This search looks for the strain along [010] under uniaxial stress that gives Ga4In4Se7S (Pm) a volume per atom of 25.558 Å³. The tolerance is 0.020 Å³. Each run uses CHGNet 0.3.0+D3(BJ) in the chgnet package. The search is limited to -2.4, -1.2, 0 and +1.2 %. Runs cannot be made at any other setting.

A first calculation at -1.2 % gives 25.595 Å³.

So far the result is too high. Since stretching a crystal usually gives it more volume, the search moves to -2.4 %. That run gives 25.497 Å³.

The search ends without a match. The results for -2.4 % and -1.2 % bracket 25.558 Å³. No setting lies between them. Neither is close enough. The best is -1.2 %, which gives 25.595 Å³. A line through both results crosses the target near -1.7 %.